I am looking for a crystal among 17 crystals that contain zirconium whose formation energy is −2.60 eV/atom, within 0.10 eV/atom. Each candidate is calculated in turn with MACE-MPA-0 in MACE 0.3.16. Earlier calculations already give the mean nearest-neighbour distance for every candidate. These values are collected in the following table.

| candidate | structure | mean nearest-neighbour distance (Å) |
|---|---|---|
| ZrTiNb2O8 | Pm | 2.0437 |
| Zr2Ge2TeO | P4mm | 2.6322 |
| ZrTi | C2/m | 2.9613 |
| ZrTe | WC type | 2.8988 |
| ZrSiSn2O8 | C2/m | 1.9236 |
| Sr2ZrHfO6 | Pmm2 | 2.1891 |
| Sr2ZrHfO6 | P4/mbm | 2.2029 |
| BaZrB2O6 | R-3 | 1.5996 |
| Zr3HfC4 | Cmmm | 2.3471 |
| Li2ZrAlBO6 | R3m | 1.7150 |
| Zr5HfN6 | P-6m2 | 2.2939 |
| ZrNb2H4 | I4_1/a | 1.9913 |
| Sr3Zr2O7 | I4/mmm | 2.2224 |
| ZrTi5N6 | C2/m | 2.1063 |
| ZrTiSnPb3O9 | Pm | 2.0708 |
| Zr2HfNbN4 | P-6m2 | 2.2547 |
| ZrMoP | P-62m | 2.5870 |

For crystals that contain zirconium, earlier results suggest that a larger mean nearest-neighbour distance mostly goes with a higher formation energy, and the choice of candidates follows this. The first candidate is Zr2HfNbN4, and its formation energy comes out as −1.59 eV/atom. Above target. The next choice is ZrSiSn2O8, with a smaller mean nearest-neighbour distance of 1.9236 Å, giving −2.39 eV/atom. A linear estimate from the last two results gives a mean nearest-neighbour distance of about 1.8367 Å. The closest remaining candidate is Li2ZrAlBO6 (1.7150 Å). Its result is −2.60 eV/atom. This is the crystal that was looked for, so the search ends here.